## Finding the share of O replaced by N at which TiIrO4 (Cmmm) reaches a target lattice parameter b

The aim is to find the share of O replaced by N at which the lattice parameter b of TiIrO4 (Cmmm) equals 6.557 Å to within 0.009 Å. I use SevenNet-l3i5 calculations carried out with SevenNet 0.13.0. For this question I was limited to 0, 3.12, 6.25 and 12.5 %.

At 12.5 %, the first calculation yields 6.649 Å.

My first result, obtained at one limit of the settings, exceeded the target. With only one direction left to explore, I ran 6.25 % next and obtained 6.560 Å.

The result agrees with 6.557 Å within the tolerance, which concluded the search. In total I made two runs.